Finding a crystal with a given longitudinal speed of sound among crystals with the wurtzite structure

The goal is a longitudinal speed of sound of 4.264 km/s, within 0.200 km/s, among 11 crystals with the wurtzite structure. Each candidate is calculated in turn, using r2SCAN in VASP. Known values of the mean nearest-neighbour distance, taken from earlier calculations, are given for all candidates in the table.

```
candidate,mean nearest-neighbour distance (Å)
GeSn,2.6489
MgS,2.4460
GaAs,2.4511
MgO,1.9683
AlAs,2.4555
CuO,1.9059
SiC,1.8825
BeTe,2.4494
MgTe,2.7968
MgSe,2.5704
CdSe,2.6573
```

For crystals with the wurtzite structure, earlier results mostly pair a larger mean nearest-neighbour distance with a lower longitudinal speed of sound. Candidates are picked with this in mind.

Starting from SiC, the calculated longitudinal speed of sound is 12.432 km/s. With the result too high, we turn to MgTe, which has a larger mean nearest-neighbour distance (2.7968 Å). Result: 3.863 km/s. A linear estimate based on the last two results gives a mean nearest-neighbour distance of about 2.7540 Å. Of the remaining crystals, CdSe is closest at 2.6573 Å, and its result is 3.614 km/s. This run on CdSe went the wrong way, showing that mean nearest-neighbour distance is not the only factor. We continue the search. With the result too low, we turn to MgSe, which has a smaller mean nearest-neighbour distance (2.5704 Å). Result: 4.751 km/s. The linear estimate from the last two results is a mean nearest-neighbour distance of about 2.6076 Å. GeSn, with 2.6489 Å, is nearest among those left and gives 4.284 km/s. Here the search ends, since this is the crystal that was looked for.